Calculations with PBEsol, performed in VASP 6.6.1, are used to determine the biaxial strain in the (0001) plane at which the mean nearest-neighbour distance of Li2TaNbO6 (R-3) equals 1.9928 Å to within 0.0030 Å. Within this study, a crystal can be evaluated at -2.4, -1.2, 0, +1.2 and +2.4 % only.

Starting at 0 %, one obtains 1.9822 Å.

The result up to this point is too low. Given that stretching a crystal usually moves its atoms apart, the setting +1.2 % is examined next. It gives 1.9923 Å.

The target of 1.9928 Å is thereby met within the tolerance, and the search stops here.